A sequence of runs with PET-OMat-S in UPET is carried out to identify the pressure at which the change in volume per atom of MnB2 (P6/mmm) equals −8.10 % within 0.30 %. The settings considered here are restricted to 5, 10, 15 and 20 GPa.

The search is begun at 5 GPa, where −2.71 % is found.

The first calculation used the setting at one end of the range and gave a value above the target. The search was accordingly restricted to the remaining side, where 15 GPa yielded −6.69 %.

From a straight line through the two most recent results, the target is expected at about 18.5 GPa. The run is made at 20 GPa, the nearest available setting, and gives −8.14 %.

This lies within the tolerance, and the search was concluded after three runs.